Task: among 8 crystals of space group R3m, find one with a minimum direct gap of 3.8 eV ± 0.1 eV. Each candidate is calculated separately with PBE in VASP 6.6.1. Earlier calculations give the following mean nearest-neighbour distances for the candidates.

| candidate | mean nearest-neighbour distance (Å) |
|---|---|
| ScInCdO4 | 2.14 |
| Al4GaN5 | 1.91 |
| NaNO3 | 1.52 |
| ZrSi2GeO8 | 1.66 |
| NaBS2 | 2.06 |
| Al3Ga2As5 | 2.48 |
| Mg5Te4S | 2.70 |
| Al6GaP7 | 2.38 |

The mean nearest-neighbour distance serves as a guide here, since earlier results for crystals of space group R3m show that a larger mean nearest-neighbour distance mostly comes with a smaller minimum direct gap.

The calculation for Al6GaP7, the first candidate, yields 2.1 eV. Below the target. Next is ZrSi2GeO8, whose mean nearest-neighbour distance is smaller at 1.66 Å, with a result of 3.8 eV. The target is met by ZrSi2GeO8, at 3.8 eV, found after two runs.